Which of 14 crystals that contain gallium has a volume per atom of 12.1 Å³, within 0.6 Å³? The volume per atom is calculated with SevenNet-0 in SevenNet for one candidate at a time. The following table gives the known mean atomic mass of every candidate.

```
candidate          mean atomic mass (u)
Ga3InN4 (Amm2)                       48
GaIn2Sb3 (Cc)                       111
VGaNi2 (Heusler)                     60
LiGaSn2O6 (R3)                       41
GaInAg2Se4 (I-4)                     90
Ga2SiO5 (Pnma)                       31
LaAl2Ga2 (I4/mmm)                    66
Al2GaAs3 (I-4m2)                     58
Al2Ga3P5 (Cm)                        42
AlGa2N3 (P6_3mc)                     35
GaCuO2 (P6_3/mmc)                    41
GaB3As4 (Pmm2)                       50
Ga3InP4 (R3m)                        56
Cr3GaP (Pm-3m)                       51
```

Among crystals that contain gallium, a higher mean atomic mass has mostly gone together with a larger volume per atom in earlier results, and the choice of candidates follows this trend.

First, Al2GaAs3 is calculated. Its volume per atom comes out as 23.6 Å³. Since the value is too high, Ga2SiO5 is chosen next for its lower mean atomic mass of 31 u. It yields 11.7 Å³. It is thus the crystal that was looked for.